For LiBiO3 (R-3c), we look for the biaxial strain in the (0001) plane at which the minimum direct gap comes to 2.28 eV, allowing a deviation of 0.02 eV. Each run uses PBE0@PBE in GPAW. All geometries come from an earlier relaxation with PBE. Calculations are available only at the following settings: -2, -1, 0, +1 and +2 %.

We begin at +2 % and obtain 2.05 eV. Since the opening run sat at an end of the available settings and fell short of the target, the search can move in one direction only. The next candidate is +1 %, which yields 2.12 eV. Drawing a straight line through the last two points gives an estimate of about -1.3 %. We run the nearest setting, -1 %, and get 2.28 eV. With this result inside the tolerance, the search ends after three runs.